Calculations with revPBE+D3 in SIESTA 5.4.2 are used to find the strain along [001] under uniaxial stress that brings the minimum direct gap of LiBO2 (P2_1/c) to 6.05 eV, within 0.01 eV. Relaxation of the crystal structures was done first, with PBEsol. Calculations are available only at the following settings: -2.25, -1.5, -0.75 and 0 %.

A first run is made at 0 %. It gives 5.94 eV. A value that is too low at an extreme setting leaves one direction open. The search moves to −0.75 %, which gives 6.00 eV.

A straight line through the last two runs reaches the target at about −1.38 %. The nearest available setting, −1.5 %, gives 6.05 eV. This is within the tolerance, which ends the search after three runs.